At which biaxial strain in its plane does the film height of Sb2S3 (single layer) come to 6.745 Å, within 0.010 Å? This is determined here with PBE calculations carried out in GPAW 26.7.0. The calculations are possible at the settings -1, 0, +1 and +2 % and at no others.

At +1 %, the first run gives a value of 6.650 Å. The value lies below the target. Since one run alone does not indicate the direction to take, a second calculation is done at 0 %, which gives 6.746 Å.

With this result the target of 6.745 Å is met within the tolerance, and the search ends. If the results are interpolated, the setting for exactly 6.745 Å comes out at roughly +0.01 %.